At which pressure does CaSiO3 (cubic perovskite) reach a density of 4.29 g/cm³, within 0.01 g/cm³? We answer this with HSE06 calculations in VASP 6.6.1. Runs can only be done at 0, 3, 6 and 9 GPa.

At 0 GPa, the first result is 4.24 g/cm³. The value so far is too low. Since pressure raises the density, the next run uses 6 GPa, which gives 4.34 g/cm³.

A straight line through the last two runs reaches the target at about 3.0 GPa. The nearest available setting is 3 GPa, which gives 4.29 g/cm³. That is close enough to the target of 4.29 g/cm³, and the search stops here.

The runs described above are listed below in the order they were made.

| pressure (GPa) | density (g/cm³) |
|---|---|
| 0 | 4.24 |
| 6 | 4.34 |
| 3 | 4.29 |